Here the biaxial strain in the (0001) plane is varied until the band gap of HfS2 (CdI2 type) lies within 0.008 eV of 0.687 eV. Every run uses LDA and the program GPAW. Only the settings 0, +0.8, +1.6 and +2.4 % can be computed. Intermediate values are not available.

We begin at +2.4 % and obtain 0.740 eV. The opening run, at an extreme setting, gave too high a value. That leaves settings on a single side. Next is +1.6 %, with a result of 0.690 eV. We are within the tolerance, so the search is complete.